Target: a lattice parameter c of 3.1857 Å for HfO2 (rutile), within 0.0030 Å. Setting: pressure. Method: WC in Quantum ESPRESSO 7.5. Calculations are available only at 0, 3, 6 and 12 GPa.

A first run at 0 GPa yields 3.2081 Å. So far the value is too high. The next setting is 6 GPa, chosen because pressure usually shortens the lattice parameters. It gives 3.1913 Å. The change was in the right direction but too small. We go further, to 12 GPa, and obtain 3.1763 Å. Between the neighbouring settings 6 GPa and 12 GPa, the result passes through the target of 3.1857 Å. Neither setting is within the tolerance. The nearest result is 3.1913 Å at 6 GPa. By linear interpolation, the target would be reached at about 8.2 GPa.